### Search over pressure for a prescribed lattice parameter c of TiSiO4 (P2/c)

The aim is to find the pressure at which the lattice parameter c of TiSiO4 (P2/c) reaches 4.9443 Å, within 0.0090 Å. This is determined by calculations with MS2 in VASP 6.6.1. Runs can be carried out at 0, 4, 8 and 16 GPa only.

At 0 GPa, the starting point, the calculation returns 5.1205 Å. The present value is too high. As pressure usually shortens the lattice parameters, the appropriate next setting is 4 GPa. The calculation at this setting gives 5.0854 Å. The straight line through the two latest results crosses the target at about 20.1 GPa. Accordingly, the next run is made at 16 GPa, the closest available setting. It gives 4.9483 Å. This is sufficiently close to 4.9443 Å, and the search concludes at this point.